### Effect of share of Cl replaced by I on the lattice parameter b of ZrHfP2Cl2 (single layer)

The search determines the share of Cl replaced by I at which the lattice parameter b of ZrHfP2Cl2 (single layer) reaches 6.74 Å to within 0.02 Å, using MACE-MPA-0+D3(BJ) calculations in MACE 0.3.16. Results are available solely for 0, 25, 50, 75 and 100 %.

Run one, at 0 %, gives 6.52 Å. A value below the target at the outermost setting leaves settings on one side only. The next, 50 %, yields 6.66 Å. By a straight line through the two latest runs, the target lies at about 79 %, so 75 % is next, giving 6.73 Å. This meets the target within the tolerance and concludes the search.